Biaxial strain in the (010) plane as a control on the minimum direct gap of AlInO3 (Cm)

For AlInO3 (Cm), the goal is a minimum direct gap of 2.004 eV within 0.020 eV, and the biaxial strain in the (010) plane that gives it is sought through PBE calculations in VASP 6.6.1. Only the settings -1, 0, +1 and +2 % were available for the runs.

The search begins at -1 %, with a result of 2.112 eV. A value above the target came from the very first run, which used an extreme setting. Only the settings on the opposite side are left, and +1 % is tried next, giving 1.907 eV. According to a straight line through the two latest runs, the target should be met near +0.1 %. The nearest setting, 0 %, gives 2.011 eV. That result lies close enough to 2.004 eV, so no further run is needed.